### Search over biaxial strain in the (001) plane for a given density in Ti3Sb (Pm-3n)

For Ti3Sb (Pm-3n), the biaxial strain in the (001) plane that gives a density of 6.52 g/cm³, within 0.01 g/cm³, is sought here with PBEsol in GPAW. Calculations can be carried out only at the following settings: -2.4, -1.6, -0.8 and 0 %.

The first run, at 0 %, gives 6.46 g/cm³. Because stretching a crystal usually lowers its density, a value that is too low indicates which side to search next. The choice is -1.6 %, giving 6.60 g/cm³. Drawing a straight line through the last two results points to about -0.69 %. At -0.8 %, the nearest setting available, the result is 6.53 g/cm³. This meets the target of 6.52 g/cm³ within the tolerance, and no further runs are needed after three runs.